Calculations with PET-OMat-S in UPET 0.3.1 were used to find the strain along [001] under uniaxial stress at which the density of Mo3Sb7 (Im-3m) is 8.435 g/cm³, within 0.007 g/cm³. The setting can only take the values -2, -1, 0, +1 and +2 %.

A first run at -2 % yields 8.462 g/cm³. The last value is too high, and stretching a crystal usually lowers its density. The next setting is therefore -1 %, with a result of 8.431 g/cm³. The target was 8.435 g/cm³, and this result is within the tolerance, which ends the search. If exactly 8.435 g/cm³ is wanted, interpolating the runs gives roughly -1.13 %.